The task is to find the strain along [100] under uniaxial stress at which FeAs2 (Pnnm) has a minimum direct gap of 0.57 eV, within 0.01 eV, using G0W0@PBEsol in VASP. The geometries used here had been relaxed with PBEsol. Calculations are available only at the following settings: -3, -1.5, 0, +1.5 and +3 %.

The search begins at 0 %, with a result of 0.64 eV. A second run is needed to find the direction, since the value is too high. At −3 % it gives 0.67 eV. Going the other way, the run at +1.5 % gives 0.61 eV. A linear estimate from the last two runs points to about +4.5 %. The closest setting available is +3 %, which gives 0.57 eV. The result meets the target of 0.57 eV within the tolerance, so no further run is needed. The search took four runs.